To locate the strain along [010] under uniaxial stress giving a mean nearest-neighbour distance of 2.340 Å (within 0.001 Å) for Al2Ga2AsP3 (Amm2), a series of LDA calculations was run in CP2K 2026.2. The grid of settings comprised -2.4, -1.2, 0, +1.2 and +2.4 % only.

Starting at +1.2 %, we obtained 2.360 Å. Because stretching a crystal usually moves its atoms apart, and the result up to that point was too high, 0 % was chosen next. It gave 2.355 Å.

The straight line through the previous two runs crossed the target at about −3.6 %. At −2.4 %, the setting nearest to this, the value was 2.340 Å. The result met the target of 2.340 Å within the tolerance, so no further runs were made.